This report tracks a search among 13 films that contain magnesium for an ionisation energy of 2.9 eV within 0.1 eV, using r2SCAN in the unnamed code, one candidate per run. For each candidate, the band gap from earlier calculations is listed below.

```json
[
  {"candidate": "CaMg2Sb2(10-11)", "crystal structure": "P-3m1", "film": "17.7 Å", "band gap (eV)": 1.18},
  {"candidate": "MgCd5SeS5(10-10)", "crystal structure": "P31m", "film": "6.2 Å", "band gap (eV)": 2.59},
  {"candidate": "Mg3N2(11-20)", "crystal structure": "R-3c", "film": "10.8 Å", "band gap (eV)": 0.86},
  {"candidate": "Mg2ZnCdSe4(100)", "crystal structure": "I-42m", "film": "11.8 Å", "band gap (eV)": 0.92},
  {"candidate": "Mg2Zn3CdO6(10-10)", "crystal structure": "P31m", "film": "5.0 Å", "band gap (eV)": 2.28},
  {"candidate": "MgZn2Hg2Te5(100)", "crystal structure": "I-4m2", "film": "8.9 Å", "band gap (eV)": 1.31},
  {"candidate": "Mg2Cd3Te3Se2(010)", "crystal structure": "Cm", "film": "8.9 Å", "band gap (eV)": 2.33},
  {"candidate": "MgZn4S5(11-20)", "crystal structure": "R3m", "film": "5.8 Å", "band gap (eV)": 3.24},
  {"candidate": "MgZn2O3(010)", "crystal structure": "Imm2", "film": "4.9 Å", "band gap (eV)": 2.31},
  {"candidate": "Mg2Si(311)", "crystal structure": "antifluorite", "film": "22.9 Å", "band gap (eV)": 0.22},
  {"candidate": "MgZnO2(11-20)", "crystal structure": "P3m1", "film": "9.8 Å", "band gap (eV)": 2.60},
  {"candidate": "Mg4VO5(001)", "crystal structure": "I4/m", "film": "4.2 Å", "band gap (eV)": 0.28},
  {"candidate": "MgZn2Te3(100)", "crystal structure": "Imm2", "film": "6.5 Å", "band gap (eV)": 2.18}
]
```

Among films that contain magnesium, a larger band gap has mostly gone with a higher ionisation energy in earlier results, and the choice follows this.

Run 1, MgZn4S5(11-20): 6.3 eV. This is too high, so next is a crystal with a smaller band gap: Mg3N2(11-20), with 0.86 eV. It gives 3.0 eV. This crystal is therefore the one looked for. Search complete after two runs.